Among 13 films with (010) faces, one with an electron affinity of 3.65 eV, within 0.10 eV, was searched for by calculating candidates one by one with PBEsol in CP2K.

As a starting point, the following table gives the mean nearest-neighbour distance of each candidate from earlier calculations.

```
candidate       crystal structure                     film  mean nearest-neighbour distance (Å)
AlIn2As2P(010)               Imm2                   12.5 Å                               2.5014
BaCaSn2S4(010)                  –  12 Å, Ca at the surface                               2.6907
Sr2PdO3(010)                 Immm                    4.0 Å                               2.1381
BaSnS2(010)                     –  12 Å, Ba at the surface                               2.7270
V2CdO6(010)                  C2/m                    5.4 Å                               1.7469
LaTaO4(010)                  P2/c                    5.7 Å                               1.9574
GeSnN2(010)                  Ima2                    7.7 Å                               1.9383
In3Sb2P(010)                 Imm2                   20.1 Å                               2.6596
HfSiO4(010)                  Cmmm                    6.5 Å                               1.8279
GeSnO4(010)                  Cmmm                    6.6 Å                               1.9494
BaSn2PbS4(010)                  –  12 Å, Pb at the surface                               2.6920
Ta2O5(010)                   Cmmm                    6.6 Å                               1.9137
ZnCdO2(010)                Pmc2_1                   12.0 Å                               2.0053
```

The choice of the next candidate was based on earlier results for films with (010) faces, in which a larger mean nearest-neighbour distance mostly accompanies a smaller electron affinity.

The first candidate, BaSnS2(010), gives an electron affinity of 2.08 eV. The result falls short of the target. Moving to a smaller mean nearest-neighbour distance, we calculated Sr2PdO3(010) (2.1381 Å) and obtained 2.69 eV. Being too low, the value calls for a smaller mean nearest-neighbour distance. For Ta2O5(010), with 1.9137 Å, the result is 3.72 eV. Ta2O5(010) meets the target with 3.72 eV, after three runs.